A search among crystals of space group P3m1 that contain sulfur for a given band gap

We searched among 15 crystals of space group P3m1 that contain sulfur for one with a band gap of 1.5 eV, within 0.1 eV, calculating the band gap with PBE in Elk for one candidate at a time. As a guide to the search, the table below lists the mean atomic mass of each candidate, which is already known.

| candidate | mean atomic mass (u) |
|---|---|
| Sc2CS | 33 |
| Hg4TeSe2S | 140 |
| LaAgSO | 74 |
| ScCuS2 | 43 |
| ZnHgS2 | 83 |
| Zn2SeS | 60 |
| Hg3TeSeS | 140 |
| NaLiAl2S4 | 27 |
| CuInS2 | 61 |
| MgCdS2 | 50 |
| NaAlS2 | 29 |
| Hg2SeS | 128 |
| Ca3Se2S | 52 |
| LiAlS2 | 25 |
| Zn3CdSe2S2 | 66 |

For crystals of space group P3m1 that contain sulfur, a higher mean atomic mass has mostly been found alongside a smaller band gap in earlier results, which informed the order in which candidates were examined.

The first candidate, CuInS2, gives a band gap of 0.0 eV. This is below the target, so we turned to a crystal with a lower mean atomic mass, namely LiAlS2 (25 u), which gives 1.5 eV. Its value matches the target of 1.5 eV within the tolerance, so this is the crystal that was sought.